### Screening crystals of space group Imm2 by minimum direct gap

The search covers 8 crystals of space group Imm2. The goal is a minimum direct gap within 0.1 eV of 0.7 eV, computed with optB88-vdW in SIESTA for one candidate after another. The crystal structures had been relaxed with r2SCAN before these calculations. The candidates and their known mean atomic masses:

| candidate | mean atomic mass (u) |
|---|---|
| YAlInN3 | 45.5 |
| BaSrTi2O6 | 41.7 |
| Cd3TeSeS | 96.0 |
| YSc2In2N5 | 47.8 |
| AlGa4As5 | 68.0 |
| Zn3TeSeS | 72.5 |
| AlGa2Sb3 | 88.6 |
| LaScAl2O6 | 33.4 |

Earlier results for crystals of space group Imm2 show that those with a higher mean atomic mass mostly have a smaller minimum direct gap. This guides the choice.

The first calculation, for YAlInN3, gives a minimum direct gap of 1.4 eV. Since the value exceeds the target, we pick AlGa4As5, with a higher mean atomic mass of 68.0 u. Its result is 0.7 eV. The result meets the target, so this crystal ends the search.